Which of 11 films that contain cadmium has an electron affinity of 4.01 eV, within 0.07 eV? Candidates are calculated one at a time, using r2SCAN in VASP. All crystal structures come from an earlier relaxation with PBEsol. Earlier calculations give the band gap of each candidate:

```
candidate        crystal structure                     film  band gap (eV)
MgCd3Ge4N8(010)                  –  14 Å, Mg at the surface           1.48
SrCd2SbP(11-20)                  –    9 Å, P at the surface           0.92
MgCdTeS(11-20)                 R3m                    6.5 Å           2.40
Cd2As2SeO6(110)                  –  11 Å, Se at the surface           2.09
CdHg2Te3(010)                 Imm2                   13.8 Å           0.90
Cd2HgSe2S(100)                Imm2                    6.4 Å           1.51
CdO(11-20)                wurtzite                    7.2 Å           1.02
MgCd3S4(010)                P2_1/m                    9.5 Å           0.35
Rb2CdCl4(100)               I4/mmm                   13.0 Å           3.82
HgCdTe2(11-20)                 R3m                    9.2 Å           1.29
MgCdSe2(110)                 I-42d                   17.0 Å           2.36
```

Earlier results cover films that contain cadmium. In these, the electron affinity is mostly smaller where the band gap is larger. The search uses this as a guide. The opening candidate, CdHg2Te3(010), yields 4.34 eV. Too high. HgCdTe2(11-20), with a larger band gap of 1.29 eV, comes next. It yields 4.00 eV. This is the crystal that was looked for. The search took two runs.